Screening minimum direct gaps of crystals of four elements

Search among 12 crystals of four elements for one with a minimum direct gap of 4.58 eV, with a tolerance of 0.20 eV. The minimum direct gap of each candidate is calculated in turn, with SCAN in VASP 6.6.1. Relaxation of the structures was done separately, with r2SCAN, ahead of these runs. Candidates and their known mean atomic mass:

| candidate | structure | mean atomic mass (u) |
|---|---|---|
| Sc2TaNbO8 | P2 | 40.98 |
| ZrHfSnO6 | P3m1 | 53.82 |
| WSiGeO6 | P2 | 42.28 |
| Lu2TaNbO8 | P2 | 62.65 |
| GaInAsP | R3m | 72.61 |
| Sn8Pb2Te5Se5 | Cm | 119.85 |
| K3NaSe2O8 | P-3m1 | 30.44 |
| Ba3HfSn2O9 | P4/mmm | 64.79 |
| Ge2Bi2Te4S | Cm | 122.85 |
| Cd5TeSe2S2 | I-4m2 | 91.17 |
| K2TaSbO6 | P4/mmm | 47.69 |
| SiGePbO6 | P2 | 44.88 |

Among crystals of four elements, a higher mean atomic mass has mostly gone with a smaller minimum direct gap in earlier results, so the choice is made with that in mind.

A first calculation on Ba3HfSn2O9 returns 2.42 eV.

The result lies below the target, so the search moves to a lower mean atomic mass. K3NaSe2O8, at 30.44 u, gives 4.51 eV.

Close enough to 4.58 eV. This crystal is the one, found after two runs.